Crystals of space group R3m that contain phosphorus screened for a prescribed formation energy

This section describes a search among 15 crystals of space group R3m that contain phosphorus for a formation energy of -0.1700 eV/atom, with a tolerance of 0.0100 eV/atom. Calculations are performed with SevenNet-0+D3(BJ) in SevenNet, one candidate at a time.

Values of mean nearest-neighbour distance from earlier calculations are given for each candidate in the following table.

```
candidate   mean nearest-neighbour distance (Å)
Al4GaSb2P3                               2.4225
In2AsP                                   2.5673
AlGa4As4P                                2.4225
Zn2PI                                    2.4149
In5As4P                                  2.6082
AlGaIn2P4                                2.4154
AlIn4P5                                  2.4855
Mg2PBr                                   2.4630
GaIn4P5                                  2.4890
Al2GaIn4P7                               2.4305
Ga5As3P2                                 2.3953
Ga5As4P                                  2.4232
Al2AsP                                   2.3792
AlGa4P5                                  2.3556
Al5As4P                                  2.4211
```

Candidates are selected using a trend found in earlier results for crystals of space group R3m that contain phosphorus: those with a larger mean nearest-neighbour distance mostly have a higher formation energy.

1. The search starts with AlGa4P5, which gives -0.4410 eV/atom.
2. A larger mean nearest-neighbour distance is sought in the next candidate because the last result lies below the target. This leads to Mg2PBr, with 2.4630 Å, which gives -0.8406 eV/atom.
3. Contrary to expectation, Mg2PBr gives a value further from the target. This indicates that the mean nearest-neighbour distance is not all that counts, and further candidates are considered. A larger mean nearest-neighbour distance is sought in the next candidate because the last result lies below the target. This leads to In5As4P, with 2.6082 Å, which gives -0.1655 eV/atom.

Since -0.1655 eV/atom, obtained for In5As4P, is within the accepted tolerance, In5As4P is taken as the result of the search.